**Search over pressure for a chosen volume per atom in Na2LiAg2F5 (Imm2)**

The aim is to find the pressure at which the volume per atom of Na2LiAg2F5 (Imm2) reaches 11.453 Å³, to within 0.100 Å³. The volume per atom is calculated with PBE in VASP. Calculations are available only at the following settings: 0, 3, 6, 9 and 12 GPa.

At 0 GPa, the first run yields 13.466 Å³. The next run uses 3 GPa and gives 12.769 Å³. This choice follows from the value so far being too high, since pressure lowers the volume per atom. Drawing a straight line through the last two results gives about 8.7 GPa for the target. The run is made at 9 GPa, the nearest available setting, and yields 11.796 Å³. A linear estimate based on the last two runs gives about 11.1 GPa. Taking the nearest available setting, 12 GPa, the result is 11.428 Å³. As this falls within the tolerance, the search is complete.